The task: find one of 11 crystals of space group P3m1 whose mean nearest-neighbour distance is 2.274 Å, within 0.020 Å. We calculate candidates one by one with PBE in VASP.

The table gives the known mean atomic mass of each candidate.

| candidate | mean atomic mass (u) |
|---|---|
| Co2NiIr | 92.2 |
| Y5GaN6 | 49.9 |
| Fe2NiIr | 90.7 |
| TiW4CN4 | 85.1 |
| Ge3Sn4Pb | 112.5 |
| Li3Ag5 | 70.0 |
| B3As2N | 32.7 |
| Co10NiAg | 63.0 |
| Zn5HgTe4Se2 | 99.7 |
| TaW2MoCN3 | 87.3 |
| Cd6Se5S | 91.8 |

Among crystals of space group P3m1, a higher mean atomic mass mostly goes with a larger mean nearest-neighbour distance, as earlier results show. This guides our next pick. Li3Ag5 goes first. It gives 2.813 Å. We need a lower value, so we move to a lower mean atomic mass. B3As2N has 32.7 u and gives 1.842 Å. A straight line through the two latest results points to a mean atomic mass near 49.3 u. The remaining candidate closest to this is Y5GaN6 (49.9 u). The calculation yields 2.272 Å. So this crystal is the one we want. The search ends.